The question is which strain along [001] under uniaxial stress brings the effective electron mass of Y2TaNbO8 (C2) to 3.64 mₑ, within 0.02 mₑ. Calculations with r2SCAN in the unnamed code answer it. All crystal structures come from an earlier relaxation with PBEsol. The set of possible settings is limited to -0.75, 0, +0.75 and +1.5 %.

Starting at 0 % yields 3.53 mₑ. Too low. A probe at +0.75 % is needed to find the direction. It yields 3.41 mₑ. A straight line through the last two runs reaches the target near -0.69 %. The nearest available setting is -0.75 %. It gives 3.63 mₑ. The result lies within the tolerance. No further runs are needed.